### On locating a prescribed elastic constant C11 among crystals that contain aluminium

The aim is to identify, among 9 crystals that contain aluminium, one with an elastic constant C11 of 465 GPa within 8 GPa. The candidates are calculated one after the other with PBEsol in VASP 6.6.1. The formation energy of each candidate is known from earlier calculations and is listed in the table below.

| candidate | formation energy (eV/atom) |
|---|---|
| Mg2AlAuTe4 (I-42m) | -0.52 |
| Li3Al2 (R-3m) | -0.18 |
| Al2O3 (R-3c) | -3.15 |
| Al3InSb4 (P-43m) | -0.10 |
| AlInSi (half-Heusler) | 0.27 |
| Ta3AlC (Pm-3m) | -0.14 |
| Al4As3P (R3m) | -0.46 |
| AlGa3P4 (P-4m2) | -0.45 |
| ZnAl4CdO8 (F-43m) | -2.62 |

In earlier results for crystals that contain aluminium, the elastic constant C11 mostly falls as the formation energy rises, a higher formation energy going with a lower elastic constant C11. This trend guides the selection.

As the first candidate, Ta3AlC is taken. Its elastic constant C11 comes out as 254 GPa. A crystal with a lower formation energy is needed because the last value is too low. The choice falls on ZnAl4CdO8 (formation energy -2.62 eV/atom), which gives 262 GPa. This result is too low, so a crystal with a lower formation energy is taken next: Al2O3, with a formation energy of -3.15 eV/atom. It gives 470 GPa. This crystal meets the target of 465 GPa within the tolerance and is thus the one that was sought. The search required three runs.